This page records a search among 10 point defects in crystals that contain niobium for a defect formation energy of 2.194 eV (tolerance 0.300 eV). Each candidate was calculated individually with LDA as implemented in VASP 6.6.1.

The outward shift of the neighbours of each candidate is known from earlier calculations and is listed in the table below.

| candidate | crystal structure | defect | mean outward shift of neighbours (Å) |
|---|---|---|---|
| TaNb3N4 | Pmm2 | N vacancy (next to 4 Nb and 2 Ta), cell of 31 atoms | 0.0 |
| Zr3NbO8 | Pmm2 | Zr vacancy (site 2 of 2), cell of 23 atoms | 0.2 |
| LiNbO3 | R3c | Li-on-Nb antisite, cell of 40 atoms | 0.1 |
| TaNbC2 | R-3m | C vacancy, cell of 27 atoms | 0.1 |
| TiNbO4 | P-42_1m | O vacancy (next to 1 Nb and 2 Ti), cell of 23 atoms | 0.1 |
| NbAlN2 | R-3m | Nb vacancy, cell of 27 atoms | 0.0 |
| NbReB4 | P-6m2 | Nb vacancy, cell of 47 atoms | 0.0 |
| NbSi2 | I4/mmm | Nb vacancy, cell of 26 atoms | 0.0 |
| Nb3Ga3N8 | P-6 | Nb vacancy, cell of 27 atoms | 0.6 |
| NbCr2Al2MoC2 | P3m1 | Mo vacancy, cell of 31 atoms | -0.1 |

Earlier results for point defects in crystals that contain niobium show that those with a larger outward shift of the neighbours mostly have a higher defect formation energy. This tendency guides the choice of the next candidate.

1. A first calculation on the Nb vacancy in NbSi2 yields 3.089 eV.
2. The value lies above the target. The Mo vacancy in NbCr2Al2MoC2, whose outward shift of the neighbours is smaller at -0.1 Å, is therefore calculated next and gives 2.321 eV.

The result falls within the tolerance, so this crystal is the one that was looked for, and the search ends after two runs.